### Finding a crystal with a chosen minimum direct gap among crystals that contain phosphorus

We look for a crystal among 13 crystals that contain phosphorus whose minimum direct gap is 1.2 eV, to within 0.1 eV. Each candidate is calculated in turn with PBEsol, using FLEUR. These calculations start from structures that had previously been relaxed with PBE. For all candidates, the mean atomic mass is known in advance. The values are as follows.

| candidate | mean atomic mass (u) |
|---|---|
| GaP (zinc blende) | 50.3 |
| AlGaSbP (Pmm2) | 62.4 |
| GaInP2 (P3m1) | 61.6 |
| B4SbP3 (P-43m) | 32.2 |
| Ga2AsP (R3m) | 61.3 |
| SrMg2P2 (P-3m1) | 39.6 |
| GaAlP2 (R3m) | 39.7 |
| Na2Mn2AsP (P4mm) | 43.6 |
| AlBPN (P3m1) | 20.7 |
| Ga4As3P (P3m1) | 66.8 |
| Mg2PBr (R3m) | 39.9 |
| Li2ZnCdP2 (R3m) | 42.3 |
| Al3AsP2 (P3m1) | 36.3 |

Earlier results for crystals that contain phosphorus show that those with a higher mean atomic mass mostly have a smaller minimum direct gap. This guides the choice of the next candidate.

We start with AlGaSbP, which gives 0.3 eV. This is too low, so a crystal with a lower mean atomic mass is next: Na2Mn2AsP, whose mean atomic mass is 43.6 u. It gives 0.4 eV. To bring the value up, we go to a lower mean atomic mass. The candidate B4SbP3, at 32.2 u, gives 0.8 eV. A straight line through the last two results places the target at a mean atomic mass of about 20.8 u. The closest remaining candidate is AlBPN (20.7 u), which gives 1.2 eV. This crystal therefore meets the requirement, which completes the search.